### Screening crystals of space group R-3 by band gap

I look among 10 crystals of space group R-3 for one with a band gap of 2.39 eV within 0.20 eV, calculating each candidate in turn with PBE in GPAW. The geometries used here had been relaxed with LDA in advance. I already have the mean atomic mass for every candidate, as listed here.

| candidate | mean atomic mass (u) |
|---|---|
| Cr2S3 | 40 |
| MgTiO3 | 24 |
| MgGeO3 | 29 |
| Ba6Na2BiSbO12 | 63 |
| Li2TiMoO6 | 25 |
| Li2MoSnO6 | 32 |
| ScAlO3 | 24 |
| In2S3 | 65 |
| YAlO3 | 33 |
| MgSiO3 | 20 |

For crystals of space group R-3, a higher mean atomic mass has mostly gone with a smaller band gap in earlier results, and this guided my choice. YAlO3 comes first, and its band gap is 4.89 eV. Since the value is above the target, I choose Ba6Na2BiSbO12, whose mean atomic mass is higher at 63 u. Its result is 2.40 eV. This crystal meets the target of 2.39 eV, which ends the search.